Among 13 crystals of space group Cm, I looked for one with a shear modulus of 16.0 GPa, within 2.0 GPa, calculating one at a time with MACE-MPA-0+D3(BJ) in MACE 0.3.16.

Here is the mean nearest-neighbour distance for each candidate, taken from earlier calculations:

| candidate | mean nearest-neighbour distance (Å) |
|---|---|
| MgZn2Be2O5 | 1.764 |
| AlGa3In2Sb3As3 | 2.544 |
| Y2Al3GaN6 | 1.958 |
| Cd4Te2SeS | 2.650 |
| KLaC2O6 | 1.550 |
| Mo4SeS7 | 2.417 |
| GaIn4Sb2As3 | 2.616 |
| W2MoSe2S4 | 2.434 |
| WSeS | 2.457 |
| GdGa3O6 | 1.910 |
| Bi4I3Br | 3.056 |
| In3Sb3Te2SeS6 | 2.680 |
| Mg3Cd3Te5Se | 2.740 |

Earlier results for crystals of space group Cm show that those with a larger mean nearest-neighbour distance mostly have a lower shear modulus, so I used that to guide the choice. Starting with W2MoSe2S4, I got a shear modulus of 48.1 GPa. Too high, so I picked Bi4I3Br, whose mean nearest-neighbour distance of 3.056 Å is larger. Its result was 6.9 GPa. Going by a straight line through the last two results, a mean nearest-neighbour distance of about 2.919 Å should hit the target. That made Mg3Cd3Te5Se, with 2.740 Å, the next choice, and it gave 11.5 GPa. That is too low, so the next candidate needed a smaller mean nearest-neighbour distance: GaIn4Sb2As3, with 2.616 Å. It gave 20.0 GPa. Drawing a straight line through the last two points suggests a mean nearest-neighbour distance of roughly 2.674 Å. The closest remaining candidate is In3Sb3Te2SeS6, at 2.680 Å, which gave 16.8 GPa. Since this is within the tolerance, this crystal is the answer, found after five runs.